Matching a wanted volume per atom within a set of crystals of space group P-3m1

Using MACE 0.3.16 with MACE-MPA-0, we calculate the volume per atom of 12 crystals of space group P-3m1 one at a time, until one reaches 19.3 Å³ within 0.4 Å³.

Each candidate comes with a known mean atomic mass, listed here.

```
candidate,mean atomic mass (u)
CrMo3C2N2,49
Ba3ZrTi2O9,50
Al6NiAg3,54
CrRe2,141
CaCd2As2,83
ZrTi2N3,38
Al2Ga,41
Hf8Al2C3N3,97
TiMo3N4,49
Cu3AuSn4,108
Al7InAs8,56
LuYAl2O6,41
```

To choose among the candidates, we use a trend seen in earlier results for crystals of space group P-3m1: those with a higher mean atomic mass mostly show a larger volume per atom.

We start the search with CaCd2As2 and obtain 24.9 Å³. We are above the target, and a crystal with a lower mean atomic mass comes next: Al2Ga, at 41 u. Its result is 17.1 Å³. The last two results give a linear estimate. The target should lie at a mean atomic mass of about 53 u. Among those left, Al6NiAg3 is closest at 54 u. It yields 17.0 Å³. The result for Al6NiAg3 moved away from the target, against the rule of thumb, so the mean atomic mass is not all that counts. We continue the search. Since the value is too low, the next candidate should have a higher mean atomic mass. We take Al7InAs8, with 56 u, which gives 19.3 Å³. That matches the target of 19.3 Å³, so this is the crystal we wanted, and the search is complete after four runs.